Searching over the share of In replaced by Al for a wanted lattice parameter a of In2O3 (Pbcn)

For In2O3 (Pbcn), we want to find the share of In replaced by Al at which the lattice parameter a comes to 7.76 Å, within 0.05 Å. We answer this with calculations using SevenNet-0 in SevenNet 0.13.0. The settings available to us are limited to 0, 37.5, 62.5, 75 and 100 %, so the search has to stay within these values.

The search starts at 0 %, where the result is 8.09 Å.

With 37.5 %, the next run gives 7.75 Å. We chose this setting because the first run, made at one end of the range, gave a value that was too high, which leaves only the settings on one side. That result lies within the tolerance, and we can stop here. The search took two runs.